Task: find the biaxial strain in the (0001) plane that brings the density of MnCoSn2O6 (R3) to 6.276 g/cm³ (tolerance 0.020 g/cm³). Method: CHGNet 0.3.0, program: the chgnet package. The calculations are restricted to the settings -3, -1.5, 0, +1.5 and +3 %.

First run: -3 %, result 6.342 g/cm³. The current result is too high. It is known that stretching a crystal usually lowers its density. The search therefore moves to 0 %, which yields 6.188 g/cm³.

A line through the last two points meets the target at about -1.7 %. The run at -1.5 %, the nearest setting, yields 6.267 g/cm³. The result lies within the tolerance, and the search stops here, after three runs.